A search among crystals that contain hafnium for a crystal with a given mean nearest-neighbour distance

Among 13 crystals that contain hafnium, we seek one whose mean nearest-neighbour distance equals 1.957 Å within 0.030 Å, evaluating the candidates one after another with MACE-MPA-0+D3(BJ) in MACE.

The table below gives the known mean atomic mass of each candidate.

```
candidate   structure  mean atomic mass (u)
ZrHf3Se5S3       P3m1                    93
Hf2TiSe3S3       P3m1                    82
BaSrHf2O6         R3m                    68
Mg4HfSnO8        P2/m                    37
Hf3SiO8          Pmm2                    58
Ba3HfSn2O9      P-3m1                    65
HfZnCdGeO6         R3                    52
HfGeN2O            Cm                    59
HfSiSnO6           P2                    47
Zr3HfO8            Cm                    48
RbHfAgTe3      P2_1/m                   126
ZrHfSi2O8          P2                    38
KHf2TiO6         Amm2                    54
```

Since earlier results for crystals that contain hafnium show a higher mean atomic mass mostly accompanying a larger mean nearest-neighbour distance, the search among them relied on this tendency. We begin with KHf2TiO6, which gives 2.073 Å. The result is above the target, so HfSiSnO6, with a lower mean atomic mass of 47 u, is calculated next and gives 1.765 Å. A straight line through the last two results puts the target at a mean atomic mass of about 51 u. Of the remaining candidates, HfZnCdGeO6 comes closest (52 u), and it gives 1.974 Å. That places it within the tolerance, and the search concludes after three runs.